Among 12 crystals that contain magnesium, a crystal with an effective electron mass of 0.235 mₑ (tolerance 0.009 mₑ) was sought. Each candidate was calculated in turn with r2SCAN in the unnamed code. Values of minimum direct gap for all candidates, taken from previous calculations, were as follows.

| candidate | structure | minimum direct gap (eV) |
|---|---|---|
| Mg2ZnCdSe4 | I-42m | 2.24 |
| Mg3ZnGe2O8 | R-3m | 3.18 |
| Mg2ZnCdS4 | Pm | 2.81 |
| Mg2GaCuSe4 | I-42m | 1.43 |
| MgZn5Te6 | Pmm2 | 1.90 |
| MgZn2Se3 | P3m1 | 2.11 |
| Mg2GeO4 | P-3m1 | 4.30 |
| MgGeAsN | P3m1 | 1.61 |
| Mg5Te4S | I-4m2 | 2.81 |
| KMg2GaS4 | I-42m | 3.37 |
| Mg2Zn2CdS5 | Imm2 | 2.66 |
| Mg3ZnSi2O8 | R-3m | 4.56 |

The choice was guided by earlier results for crystals that contain magnesium, among which a larger minimum direct gap mostly went with a larger effective electron mass.

1. The search started with Mg3ZnGe2O8, which gave 0.319 mₑ.
2. With the result too high, the search moved to a smaller minimum direct gap: Mg2ZnCdSe4 (2.24 eV), which gave 0.169 mₑ.
3. By linear estimate, the target corresponded to a minimum direct gap of about 2.65 eV. Mg2Zn2CdS5 was the closest remaining match at 2.66 eV and gave 0.235 mₑ.

The search ended with Mg2Zn2CdS5, whose result of 0.235 mₑ met the target. It required three runs in all.